Which of the crystals of space group Cc has the wanted volume per atom

Calculations with PET-OMat-S in UPET are used to search 9 crystals of space group Cc. The target is a volume per atom of 23.234 Å³, with a tolerance of 0.700 Å³. One candidate is calculated at a time.

The table gives the mean atomic mass of each candidate. These values are known in advance.

| candidate | mean atomic mass (u) |
|---|---|
| AlGa2P3 | 43.2 |
| AlGa2N3 | 34.7 |
| Au2SnS3 | 101.5 |
| AlAgTeSe | 85.4 |
| Ga3As2P | 65.0 |
| Ga3Sb2N | 77.8 |
| Mg2ScVO6 | 24.1 |
| AlGa2As3 | 65.2 |
| AlGa2Sb3 | 88.6 |

The choice is guided by a trend. For crystals of space group Cc, those with a higher mean atomic mass mostly show a larger volume per atom.

A first calculation, for AlAgTeSe, gives a volume per atom of 28.253 Å³.

The value is too high. A lower mean atomic mass is called for, so AlGa2As3 comes next (65.2 u). The result is 23.720 Å³.

The calculation for AlGa2As3 gives 23.720 Å³, which meets the target of 23.234 Å³. This required two runs.